This experiment determines, with rigid-ion Morse in LAMMPS, the pressure at which Sr2TiO4 (I4/mmm) has a mean nearest-neighbour distance within 0.0040 Å of 2.0908 Å. No setting other than 0, 2, 4 and 8 GPa can be used in the runs.

An initial run at 0 GPa returns 2.1196 Å. At this stage the result is too high, and pressure usually brings the atoms closer together. Setting 4 GPa is therefore run next. It gives 2.0976 Å. The change was in the right sense but too small. A run further along, at 8 GPa, yields 2.0790 Å. Settings 4 GPa and 8 GPa are neighbours, and the target of 2.0908 Å lies between their results. Neither result is acceptable. The closest is that for 4 GPa, namely 2.0976 Å, and linear interpolation between the two suggests the target would be met at about 5.5 GPa.